This search sought the pressure giving B2PN (P-6m2) a change in volume per atom of −8.87 %, within 0.40 %. All runs used LDA with GPAW 26.7.0. Runs were possible only at 1.5, 3, 4.5 and 6 GPa.

The search started at 1.5 GPa, which gave −5.57 %. The search opened at an extreme setting. The value there exceeded the target, so the next run moved inward to 4.5 GPa, which yielded −11.78 %. A straight line through the two latest runs gave about 3.1 GPa for the target, so the next run was at 3 GPa, the closest available. It gave −9.10 %. This was within the tolerance, and the search for −8.87 % ended after three runs.